**Finding the biaxial strain in the (001) plane at which CaSn3 (Cu3Au type) reaches a target density**

To find the biaxial strain in the (001) plane that gives CaSn3 (Cu3Au type) a density of 6.22 g/cm³ (within 0.01 g/cm³), I ran a series of r2SCAN calculations in VASP. The set of settings is fixed at -1.5, -0.75, 0, +0.75 and +1.5 %, and runs outside that set are not possible.

Starting at 0 %, the calculation gives 6.17 g/cm³.

Here it helps to recall that stretching a crystal usually lowers its density. The value is currently too low, so the next run uses −1.5 % and gives 6.28 g/cm³.

Drawing a straight line through the last two points puts the target near −0.68 %. I used −0.75 %, the closest available setting, and got 6.22 g/cm³.

That counts as a match for the target, and the search is finished after three runs.